The question was which of these 8 crystals with the fluorite structure reaches a density of 6.305 g/cm³, give or take 0.200 g/cm³. I worked through them one by one with WC in SIESTA. Here are the candidates with their mean atomic mass, which I had beforehand:

| candidate | mean atomic mass (u) |
|---|---|
| VH2 | 17.7 |
| PtSn2 | 144.2 |
| LuH2 | 59.0 |
| SnO2 | 50.2 |
| CoSi2 | 38.4 |
| NbH2 | 31.6 |
| MgH2 | 8.8 |
| MoSi2 | 50.7 |

The choice was guided by earlier results on crystals with the fluorite structure: those with a higher mean atomic mass mostly also have a higher density.

I started with VH2, whose density came out at 4.833 g/cm³.

As the last result was too low, the search moved to a higher mean atomic mass and took CoSi2 (38.4 u), giving 5.031 g/cm³.

That was too low. I tried MoSi2 next, with a mean atomic mass of 50.7 u, which is higher, and found 5.096 g/cm³.

Too low. Next I took LuH2, whose mean atomic mass is higher (59.0 u), and got 9.682 g/cm³.

The search has come up empty. From what I have computed so far, and from the rule that steered the search, the mean atomic mass of the crystal we are after ought to lie between 50.7 u and 59.0 u. None of the untried candidates has a value there. For MoSi2 I found 5.096 g/cm³, which is the closest result.